This section searches 14 crystals that contain oxygen for a minimum direct gap of 3.36 eV, with a tolerance of 0.20 eV. The minimum direct gap is calculated for each candidate in turn, with PBE0@PBE in GPAW. The crystal structures had been relaxed with PBEsol before these calculations. Already available for all candidates is the mean atomic mass, listed here:

```
candidate                  mean atomic mass (u)
Lu2AsPO8 (I-4m2)                           48.7
ZrGa2PbO6 (R32)                            53.4
Zn2GeO3 (P6_3mc)                           41.9
NaAgO (I4/mmm)                             49.0
HfSnO3 (cubic perovskite)                  69.0
SiSn3O8 (C2)                               42.7
WO3 (ReO3 type)                            58.0
Si2N2O (Cmc2_1)                            20.0
Ga2CdO4 (spinel)                           45.1
SiCO4 (C222_1)                             17.3
Pb2TeSeO6 (Pm)                             71.7
KNbO3 (R3m)                                36.0
CaAg2GeO4 (I-42m)                          49.1
Ag2H6SeSO10 (P1)                           24.6
```

In earlier results for crystals that contain oxygen, mean atomic mass and minimum direct gap have mostly moved in opposite directions, a higher mean atomic mass going with a smaller minimum direct gap. This helps decide which candidate to try.

1. For the first candidate, KNbO3, the result is 5.50 eV.
2. That is too high, so a crystal with a higher mean atomic mass comes next: ZrGa2PbO6, whose mean atomic mass is 53.4 u. It gives 4.87 eV.
3. To bring the value down, a crystal with a higher mean atomic mass is chosen: HfSnO3, at 69.0 u. It gives 3.39 eV.

Since the value is within the tolerance, this crystal is the answer, and no further crystals need to be checked.